## Searching among crystals that contain carbon for a target density

Out of 10 crystals that contain carbon, we wanted the one whose density is 6.23 g/cm³, give or take 0.20 g/cm³. Each candidate was calculated in turn with revPBE+D3(BJ), using CP2K. Before starting, we already had the mean atomic mass for all candidates, given in the following table.

| candidate | mean atomic mass (u) |
|---|---|
| In6Te2C3S (Cm) | 84.4 |
| Pb2CO2 (I-4m2) | 91.7 |
| SiGe2C (P-4m2) | 46.3 |
| GePb4C3 (P-4m2) | 117.2 |
| Sr2CN2Cl2 (C2/m) | 40.9 |
| SnC3 (P-6m2) | 38.7 |
| KSrCO3F (P-6m2) | 29.4 |
| Ba2Ag2CS (P-6m2) | 89.1 |
| GeSn3C2 (P3m1) | 75.5 |
| Ba2Ag2SeC (P-6m2) | 96.9 |

A helpful pattern from earlier work on crystals that contain carbon is that those with a higher mean atomic mass mostly have a higher density. We can use that to decide which candidate to try. The first candidate is SiGe2C, and its density comes out at 4.75 g/cm³. The result is below the target. I therefore moved to a crystal with a higher mean atomic mass, namely GeSn3C2 (75.5 u), which gives 6.34 g/cm³. This crystal is the answer, since its result is within the tolerance of the target.